Locating a target lattice parameter a for Si2CO6 (C2) by scanning the pressure

We determine the pressure at which the lattice parameter a of Si2CO6 (C2) reaches 7.2868 Å within 0.0090 Å, using LDA calculations in CP2K 2026.2. We considered exclusively the values 0, 2, 4, 6 and 8 GPa.

A first calculation at 0 GPa returns 7.4365 Å. Physical reasoning sets the next step: pressure usually shortens the lattice parameters. As the value is too high, the search continues at 2 GPa and obtains 7.3812 Å. The linear estimate from the last two runs is about 5.4 GPa. At 6 GPa, nearest to it, the result is 7.2885 Å. This value is within the tolerance, and the search stops here after three runs.